This search addresses the biaxial strain in the (0001) plane at which K3Nb3B2O12 (P31m) attains a minimum direct gap of 1.94 eV (tolerance 0.02 eV), using GPAW 26.7.0 at the PBEsol level. No settings other than 0, +0.8, +1.6 and +2.4 % were available for the calculations.

At +1.6 %, a value of 2.02 eV is obtained. This exceeds the target, and with only one run available the direction of change is unknown. A run at +0.8 % gives 2.19 eV. The last step went in the wrong direction, so +2.4 %, on the other side, is tried next, giving 1.94 eV. The target of 1.94 eV is thus met within the tolerance, and no further runs were required.